The target is a density of 10.26 g/cm³, within 0.30 g/cm³. The candidates are 10 crystals that contain silicon. They are calculated one after the other with PBE in VASP 6.6.1.

For guidance, here is the known mean atomic mass of each candidate:

| candidate | structure | mean atomic mass (u) |
|---|---|---|
| Ca2SiO4 | I4/mmm | 24.61 |
| ScSi | Cmcm | 36.52 |
| CoIr2Si6 | P-3m1 | 67.99 |
| V2FeSi | Heusler | 46.45 |
| Ni3RuSi8 | Pm-3m | 41.82 |
| VIrSi | P-62m | 90.42 |
| Ta2WMoSi8 | Cmm2 | 72.20 |
| MoSiGe | I4mm | 65.55 |
| Si3GeSn4 | Pm | 78.97 |
| NiIrSiGe | P2_1/m | 87.91 |

We rely on a trend seen in crystals that contain silicon. There, the density is mostly higher when the mean atomic mass is higher. The trend applies only to crystals that contain silicon.

We start with CoIr2Si6, which gives 7.68 g/cm³. Below target. We move to a higher mean atomic mass and calculate VIrSi, at 90.42 u. This gives 10.68 g/cm³. Drawing a straight line through the last two points gives a mean atomic mass near 87.28 u. NiIrSiGe, at 87.91 u, is the nearest remaining choice. It yields 10.19 g/cm³. This is within the tolerance. The search is complete.